## Finding the thickness of a film with (11-20) faces at which BN (wurtzite) reaches a target surface energy

The task is to find the thickness of a film with (11-20) faces at which BN (wurtzite) has a surface energy of 2.116 J/m², to within 0.004 J/m². Each run uses PBE in CP2K. Runs can only be done at 5.1, 7.7, 10.2 and 12.8 Å. Nothing in between is available.

At 12.8 Å, the first calculation yields 2.202 J/m². With the first run at an extreme setting giving too high a value, there was only one way to go, and 10.2 Å was run next, giving 2.201 J/m². The target is still ahead in the same direction. At 7.7 Å, the result is 2.194 J/m². The value moved toward the target without reaching it. Going further, to 5.1 Å, gives 2.115 J/m². That is close enough to the target of 2.116 J/m², so the search stops here after four runs.